Search among crystals of space group I4/mcm for a crystal with a prescribed minimum direct gap

The aim was to identify, among 9 crystals of space group I4/mcm, a crystal whose minimum direct gap is 1.24 eV to within 0.10 eV, with each candidate calculated in turn by r2SCAN in VASP 6.6.1.

The formation energy of each candidate is known from earlier calculations and is listed in the following table.

```
candidate  formation energy (eV/atom)
LiGaTe2                         -0.62
CaTiO3                          -3.47
Na3SeO4F                        -1.77
NaInTe2                         -0.75
KInTe2                          -0.89
ZrZnO3                          -2.47
InTlS2                          -0.69
KPb2Br5                         -1.43
RbInTe2                         -0.91
```

Since earlier results for crystals of space group I4/mcm show that a higher formation energy mostly goes with a smaller minimum direct gap, the candidates are chosen with this in mind.

For the first candidate, LiGaTe2, the calculation gives 0.45 eV. The value lies below the target, and the next candidate, KPb2Br5, has a lower formation energy of -1.43 eV/atom. It yields 3.49 eV. On a linear estimate from the two most recent results, the target corresponds to a formation energy near -0.83 eV/atom. The closest remaining candidate is KInTe2, at -0.89 eV/atom. Its result is 1.56 eV. A linear estimate from the last two results places the target near a formation energy of -0.80 eV/atom. The closest remaining candidate is NaInTe2, with -0.75 eV/atom. It gives 1.15 eV. This matches the target of 1.24 eV within the tolerance, so this crystal is the one in question.